The minimum direct gap across crystals of four elements and the choice of a candidate

Which of 10 crystals of four elements has a minimum direct gap of 2.7 eV, to within 0.1 eV? To answer this, the minimum direct gap is calculated candidate by candidate with r2SCAN, using VASP 6.6.1. The following table lists the mean nearest-neighbour distance of each candidate, as known from earlier calculations.

```
candidate   structure  mean nearest-neighbour distance (Å)
SrCaZr2O6        P4mm                                 2.13
HfTi2SiO8        Pmmm                                 1.90
ScTaSn2O6      P4/mmm                                 2.14
CaHf2PbO6      P4/mmm                                 2.21
Zn3Be2Se4S        R3m                                 2.30
ZnCdGe4O10       Amm2                                 1.86
Ge6Te3Se2S       C2/m                                 2.82
Y2AlGaN4         P2/m                                 2.22
MgZn2Te2Se       P3m1                                 2.60
Ba3AlPO7       P6_3mc                                 1.85
```

For crystals of four elements, earlier results indicate that a larger mean nearest-neighbour distance mostly comes with a smaller minimum direct gap, so the next candidate is picked accordingly.

The first candidate is CaHf2PbO6, for which the minimum direct gap comes out as 3.6 eV. The result is above the target, so we continue with Zn3Be2Se4S, a candidate with a larger mean nearest-neighbour distance (2.30 Å), and obtain 2.6 eV. That agrees with the target of 2.7 eV closely enough, so this is the crystal in question, and the search stops.